Target: a mean nearest-neighbour distance of 2.67 Å for NbGa3 (I4/mmm), within 0.01 Å. Calculations with PBE in CP2K 2026.2 search over biaxial strain in the (001) plane. Available settings for runs: -1.5, -0.75, 0, +0.75 and +1.5 %, and none in between.

The first run, at +1.5 %, gives 2.75 Å. Because stretching a crystal usually moves its atoms apart, a value that is too high points to +0.75 %. That setting gives 2.73 Å. A linear estimate from the last two runs puts the target near −1.50 %. The closest setting, −1.5 %, yields 2.67 Å. With 2.67 Å at −1.5 %, the target of 2.67 Å is met after three runs.